Our target is a bulk modulus of 350.37 GPa, with a tolerance of 10.00 GPa. The candidates are 11 crystals of space group Fdd2. We compute their bulk moduli one by one with MACE-MPA-0 in MACE.

Before starting, we collect the volume per atom of each candidate. These results come from earlier calculations and appear in the table below.

```
candidate  volume per atom (Å³)
ZrHfN2                    11.94
TiGaSb                    18.05
WMo3N4                     9.93
HfP2S6                    28.50
Sr3Sb4                    35.09
WSiGe                     14.20
Au2Se3                    25.91
PdPtSi4                   16.21
NaBiTe2                   34.33
VSiGe                     13.53
TaNbN2                    10.82
```

We can use a trend found in earlier results for crystals of space group Fdd2. In these crystals, the bulk modulus is mostly lower where the volume per atom is larger. That guides our choice.

1. A first calculation for NaBiTe2 yields a bulk modulus of 17.55 GPa.
2. This is too low. So we choose a crystal with a smaller volume per atom: ZrHfN2, with 11.94 Å³. It gives 249.70 GPa.
3. We are below the target. We therefore move to a smaller volume per atom. The candidate WMo3N4 has 9.93 Å³ and gives 421.10 GPa.
4. We draw a straight line through the last two results. It reaches the target near a volume per atom of 10.76 Å³. The closest candidate left is TaNbN2 (10.82 Å³), which gives 344.38 GPa.

This lies within the tolerance. The search therefore stops at this crystal.